**In search of the right strain along [110] under uniaxial stress: the uniaxial stress of CuS (P4_2/mmc)**

The aim here is to find the strain along [110] under uniaxial stress at which CuS (P4_2/mmc) attains a uniaxial stress of 0.312 GPa, to within 0.060 GPa. The answer comes from calculations with MACE-MPA-0, run in MACE. Within this study, a crystal can be computed at -3, -1.5, +1.5 and +3 % only.

At -1.5 %, the starting point, the calculation returns -0.302 GPa. It is well established that more stretching needs more tensile stress. As the current result was too low, the setting +1.5 % was the sensible next choice, and it returned 0.308 GPa. The result falls within the tolerance, which concludes the search.